Among 14 crystals that contain niobium, the aim was to find one with a formation energy of -2.960 eV/atom within 0.100 eV/atom. The formation energy was calculated for one candidate at a time with PBEsol in GPAW 26.7.0. The table below lists the mean atomic mass, known in advance for each candidate.

| candidate | mean atomic mass (u) |
|---|---|
| TiNbN2 (Pmm2) | 42.20 |
| TaNbRe2 (C2/m) | 161.57 |
| Cs2NbF6 (P-3m1) | 52.52 |
| SrCaNb2O6 (P4/mmm) | 40.95 |
| ZrNb3O8 (C222) | 41.49 |
| Ta5NbC6 (C2/m) | 89.14 |
| TiNbGe4 (F222) | 71.88 |
| Sr2HfNbO6 (P4/mmm) | 54.26 |
| TaNbP2 (Pmm2) | 83.95 |
| Hf3Nb2 (P3m1) | 144.26 |
| NbWMoSi6 (Fmm2) | 60.13 |
| Ti2NbAl3 (P-3m1) | 44.93 |
| NbVSe4 (P2_1/c) | 76.62 |
| Ba2YNbO6 (P4/mmm) | 55.25 |

Candidates were selected using the trend found earlier for crystals that contain niobium: a higher mean atomic mass mostly came with a higher formation energy.

A first calculation for Hf3Nb2 yielded a formation energy of 0.203 eV/atom. As the last result was too high, the search moved to a lower mean atomic mass and took Cs2NbF6 (52.52 u), giving -2.993 eV/atom. This crystal was therefore the one sought, and the search ended.